The goal is a mean nearest-neighbour distance of 2.374 Å for Si (P6_3/mmc), within 0.001 Å. We change the strain along [1-100] under uniaxial stress and calculate the mean nearest-neighbour distance with PBE, using GPAW 26.7.0. The available settings are -1.2, 0, +1.2 and +2.4 %. No other values can be used.

The search starts at 0 %, with a result of 2.366 Å.

The current value is too low. Because stretching a crystal usually moves its atoms apart, the next setting is +2.4 %. This run gives 2.374 Å. This is close enough to 2.374 Å. We stop after two runs.